We look among 16 crystals of two elements for one with a Debye temperature of 333.7 K, within 20.0 K. The candidates are calculated one after the other with LDA, using Quantum ESPRESSO. For each candidate we already know the mean atomic mass, as listed below.

| candidate | mean atomic mass (u) |
|---|---|
| CaO (rock salt) | 28 |
| TiN (zinc blende) | 31 |
| SiGe (zinc blende) | 50 |
| NbP (I4_1md) | 62 |
| YS (rock salt) | 60 |
| LaS (rock salt) | 85 |
| TeSe5 (C2) | 87 |
| CaSe (rock salt) | 60 |
| KF (rock salt) | 29 |
| ScPt (CsCl type) | 120 |
| HgTe (wurtzite) | 164 |
| NiSi2 (fluorite) | 38 |
| NbAs (I4_1md) | 84 |
| PbTe (rock salt) | 167 |
| LaSe (rock salt) | 109 |
| ScS (rock salt) | 39 |

The choice is guided by earlier results for crystals of two elements, in which those with a higher mean atomic mass mostly have a lower Debye temperature. The first candidate is ScPt, whose Debye temperature comes out as 256.4 K. The result is below the target. We therefore move to a lower mean atomic mass and take LaSe (109 u), which gives 258.1 K. That is too low, so the next candidate is a crystal with a lower mean atomic mass: TeSe5, whose mean atomic mass is 87 u. It gives 229.8 K. This goes against the rule of thumb: TeSe5 lies further from the target than before. Mean atomic mass is therefore not all that matters, and we carry on. As the result lies below the target, the next choice is CaSe, with a lower mean atomic mass of 60 u. It gives 347.3 K. Since this agrees with 333.7 K, the crystal sought has been found, after four runs.